The search covers 11 crystals that contain titanium, looking for one with a net spin moment per atom of 0.474 μB, within 0.040 μB. Each candidate is calculated separately with PBE in VASP.

From earlier calculations, the density of states near the Fermi level of each candidate is already known:

```
candidate,DOS within 0.2 eV of the Fermi level (states/eV per atom)
TiTaAg2 (P4/mmm),0.94
TiVSi (half-Heusler),1.07
TiVMnCo (P4mm),0.86
Cs2BaTiS4 (P-3m1),0.79
Zr2TiAl (Heusler),1.16
Y2TiNiO6 (P4/mmm),0.19
Zr2TiS6 (Immm),0.43
Sm2TiAlO6 (R-3),1.56
La2TiFeO6 (Fm-3m),0.28
TiAl3Co4 (Im-3m),0.54
TiAlCo6 (P4/mmm),1.30
```

The search is guided by earlier results for crystals that contain titanium, in which a higher density of states near the Fermi level usually came with a larger net spin moment per atom.

First up is TiVMnCo, which gives 0.221 μB. Since the result is too low, the search turns to Zr2TiAl, whose density of states near the Fermi level is higher at 1.16 states/eV per atom. Its result is 0.483 μB. The value lies within the tolerance, which makes this crystal the answer to the search.